At which pressure does the maximum zone-centre phonon frequency without LO shift of InSe (R3m) come to 242.36 cm⁻¹, to within 1.00 cm⁻¹? This question is addressed through PBE+D3(BJ) calculations carried out in VASP 6.6.1. Only the settings 0, 1.5, 3 and 4.5 GPa are open to calculation in the present work.

The initial run was made at 0 GPa and produced 222.56 cm⁻¹. The starting setting was the most extreme one available. Its value fell short of the target. Settings on the far side do not exist, so the search moved the other way. With 1.5 GPa, the value is 229.69 cm⁻¹. A linear estimate from the last two results places the target at about 4.2 GPa. The run was made at 4.5 GPa, the closest setting available, and yielded 242.21 cm⁻¹. The search is therefore complete, having required three runs in total.